Finding the strain along [001] under uniaxial stress that gives CdS (zinc blende) a chosen uniaxial stress

The task is to find the strain along [001] under uniaxial stress at which CdS (zinc blende) has a uniaxial stress of −0.380 GPa, within 0.080 GPa, using PBEsol+D3(BJ) in SIESTA. The choice is limited to -3, -1.5, +1.5 and +3 %, since runs are possible only there.

The first run, at +1.5 %, gives 0.412 GPa.
−3 % comes next and gives −0.665 GPa. It was chosen because the value so far is too high and more stretching needs more tensile stress.
By a straight line through the last two points the target lies at about −1.8 %. The run at −1.5 %, nearest to it, gives −0.368 GPa.
That is close enough to −0.380 GPa. The search needed three runs in all.